**Finding a crystal with a set minimum direct gap among crystals of two elements**

Which of 11 crystals of two elements has a minimum direct gap of 4.978 eV, to within 0.200 eV? We calculate the minimum direct gap with HSE03 in the unnamed plane-wave code, one candidate at a time. The atomic positions and cell shapes come from an earlier relaxation with PBEsol.

We start from the mean atomic mass of the candidates, known in advance and given in the following table.

```
candidate           mean atomic mass (u)
CdS (rock salt)                    72.23
Al2O3 (R-3c)                       20.39
FeSe2 (Pnnm)                       71.26
Nb2O5 (Cmmm)                       37.97
ScN (P6_3/mmc)                     29.48
HfO2 (P4_2/nmc)                    70.16
InAs (zinc blende)                 94.87
TiO2 (P3_121)                      26.62
Co3O4 (Fd-3m)                      34.40
Si9Ge5 (R3m)                       43.99
ZrO2 (P2_1/c)                      41.07
```

Earlier results for crystals of two elements show that those with a higher mean atomic mass mostly have a smaller minimum direct gap. We use this to guide the choice.

1. First we calculate CdS and find 2.771 eV.
2. Too low, then, and so the next candidate should have a lower mean atomic mass. We take Si9Ge5 (43.99 u) and find 1.425 eV.
3. The value for Si9Ge5 lies further from the target, which the rule of thumb did not predict. So the mean atomic mass is not all that matters, and we go on. Since we are below the target, we choose a crystal with a lower mean atomic mass. Al2O3, at 20.39 u, gives 7.730 eV.
4. The last two results, joined by a straight line, reach the target at a mean atomic mass of roughly 30.69 u. ScN, with 29.48 u, is the nearest candidate left, and its result is 2.059 eV.
5. A linear estimate from the last two results points to a mean atomic mass of about 24.80 u. Of those left, TiO2 is nearest at 26.62 u. It gives 4.913 eV.

This value is within the tolerance, so this crystal is the one we wanted.